**Searching among crystals that contain germanium for a given effective electron mass**

We look for an effective electron mass of 0.44 mₑ, within 0.02 mₑ, among 11 crystals that contain germanium. The candidates are calculated one after the other with RPBE, run in VASP. Before we begin, it helps to see what is known. Earlier calculations give the following band gaps for the candidates.

```
candidate	band gap (eV)
ZrHfTiGeO8 (I-4)	3.142
GeTe (rock salt)	0.452
MgGeN2 (P2_1/c)	2.136
Si22GeSn (P1)	0.582
ZrHfGe2O8 (I-4m2)	3.804
Ge2SnO6 (C222)	2.346
HfTiGe2O8 (Immm)	1.408
ZrHfGeSnO8 (I-4)	3.141
GeC (R-3m)	0.602
Ge2N2O (Cmc2_1)	2.240
ZrHfSiGeO8 (I-4m2)	4.402
```

Earlier results for crystals that contain germanium show that those with a larger band gap mostly have a larger effective electron mass. We use this to guide the choice.

1. We start the search with ZrHfTiGeO8 and obtain 2.83 mₑ.
2. We are above the target, so the next crystal should have a smaller band gap. GeTe fits, with 0.452 eV, and gives 0.06 mₑ.
3. A linear estimate from the last two results points to a band gap of about 0.821 eV. Among the remaining crystals, GeC is closest at 0.602 eV, and it yields 0.32 mₑ.
4. The result falls short of the target. So we look for a larger band gap and take HfTiGe2O8, with 1.408 eV. Its result is 0.44 mₑ.

This crystal meets the target of 0.44 mₑ. The search took four runs.